Search over biaxial strain in the (0001) plane for a target band gap in Ga6AsP5 (P3m1)

Using PBE+D3 in GPAW 26.7.0, the biaxial strain in the (0001) plane is varied until the band gap of Ga6AsP5 (P3m1) lies within 0.02 eV of 1.15 eV. Only the settings -1, 0, +1 and +2 % were available for the runs.

Starting at 0 %, the calculation gives 1.00 eV. A second run at +2 % is needed, because the value is too low and one point alone does not show the direction. It gives 0.72 eV. From a linear estimate through the last two runs, the target lies near -1.1 %, so the next run is at -1 %, the closest setting available. It gives 1.14 eV. Here the target of 1.15 eV is met within the tolerance, after three runs in total.

Below, the runs are collected in the order in which they were performed.

| strain (%) | band gap (eV) |
|---|---|
| 0 | 1.00 |
| 2 | 0.72 |
| -1 | 1.14 |